The task is set for Sn (diamond). At which biaxial strain in the (001) plane does its in-plane stress come to 0.977 GPa, within 0.100 GPa? Calculations with r2SCAN in VASP 6.6.1 are used to answer this. Only the settings -1.5, -0.75, +0.75 and +1.5 % are available for runs.

The starting point is −0.75 %. There, −0.524 GPa is found. The present value is too low. The side to search is set by a known relation: more stretching needs more tensile stress. Accordingly +1.5 % is used. It yields 0.969 GPa. The target of 0.977 GPa is therefore reached within the tolerance. The search stops here.